To identify which of 13 crystals of three elements has a density of 9.058 g/cm³ within 0.200 g/cm³, we compute the density of individual candidates sequentially with PBEsol in VASP.

The mean atomic mass of each candidate, already known, is listed below.

<table>
<tr><th>candidate</th><th>structure</th><th>mean atomic mass (u)</th></tr>
<tr><td>TiAlNi2</td><td>Heusler</td><td>48.06</td></tr>
<tr><td>Zr2PC</td><td>R-3m</td><td>56.36</td></tr>
<tr><td>KHgF3</td><td>cubic perovskite</td><td>59.34</td></tr>
<tr><td>Ti3Co7Mo3</td><td>R3m</td><td>64.92</td></tr>
<tr><td>CoNi2B3</td><td>Amm2</td><td>34.79</td></tr>
<tr><td>InTlP2</td><td>R3m</td><td>95.29</td></tr>
<tr><td>AgReO4</td><td>I4_1/a</td><td>59.68</td></tr>
<tr><td>La3TlC</td><td>Pm-3m</td><td>126.62</td></tr>
<tr><td>In2HgS4</td><td>I-4</td><td>79.78</td></tr>
<tr><td>MnHO2</td><td>Pnma</td><td>21.99</td></tr>
<tr><td>LaPdPb2</td><td>P4/mmm</td><td>164.93</td></tr>
<tr><td>BeGeN2</td><td>I-42d</td><td>27.41</td></tr>
<tr><td>LiSrH3</td><td>cubic perovskite</td><td>19.52</td></tr>
</table>

Within crystals of three elements, a higher mean atomic mass has mostly been found together with a higher density in previous results, and this observation informs which candidate is examined next. We begin with LiSrH3, for which the density comes out as 3.062 g/cm³. This result is too low, so a crystal with a higher mean atomic mass is chosen next: La3TlC, with a mean atomic mass of 126.62 u. It gives 7.641 g/cm³. The linear estimate based on the preceding two results gives a mean atomic mass of roughly 159.76 u. We therefore calculate LaPdPb2 (164.93 u), the closest remaining candidate, and obtain 10.916 g/cm³. The search thus closes without a result. Within the framework of the guiding rule, the results indicate that the wanted crystal should have a mean atomic mass from 126.62 u to 164.93 u, a range that contains none of the untried candidates. The closest result, obtained for La3TlC, was 7.641 g/cm³.